For MgCdS2 (P3m1), the transverse strain should come to 0.15 %, within 0.03 %, and the task is to find the strain along [1-100] under uniaxial stress that does this. Calculations are made with PET-OMat-S in UPET 0.3.1. The calculations can be set up at -1, -0.5, +0.5 and +1 %, and at no other settings.

The run at -1 % comes out at 0.34 %. So far the result is too high. It is known that a crystal that is stretched in one direction usually shrinks across it. That points to -0.5 % as the next setting, and it gives 0.17 %. This lies within the tolerance of the target, so the search ends here.